At which share of K replaced by Cs does the volume per atom of KCl (CsCl type) come to 27.254 Å³, within 0.400 Å³? We answer this with calculations using LDA in SIESTA 5.4.2. We restrict the calculations to the settings 0, 33.3, 50, 83.3 and 100 %, since the setup admits no others.

We start at 0 % and obtain 24.300 Å³. The first run uses the outermost setting and returns a value that is too low, so every remaining candidate lies on one side of it. The next run uses 33.3 % and gives 27.191 Å³. The result meets the target of 27.254 Å³ within the tolerance, so the search stops here.